# The share of O replaced by S at which LiO (P6_3/mmc) reaches a target maximum zone-centre vibration frequency

The aim is to find the share of O replaced by S at which the maximum zone-centre vibration frequency of LiO (P6_3/mmc) reaches 796 cm⁻¹, to within 20 cm⁻¹. This is determined from calculations with PBE in VASP. Calculations are available only at 0, 25, 50, 75 and 100 %.

Starting at 100 %, the result is 448 cm⁻¹. With the first result too low at an end of the range, only one side of the settings was left to try. Setting 75 % came next and yielded 644 cm⁻¹. A linear estimate from the last two runs puts the target at roughly 56 %. The closest setting available is 50 %, and it gives 645 cm⁻¹. This moved towards the target but fell short. A run further on, at 25 %, gives 740 cm⁻¹. The last two runs, joined by a straight line, reach the target at approximately 10 %. The next run is therefore at 0 %, which gives 799 cm⁻¹. The result is within the tolerance, and no further runs are needed.

For reference, the runs are summarised here in the sequence in which they were made.

| share replaced (%) | max. vibration at Γ (cm⁻¹) |
|---|---|
| 100 | 448 |
| 75 | 644 |
| 50 | 645 |
| 25 | 740 |
| 0 | 799 |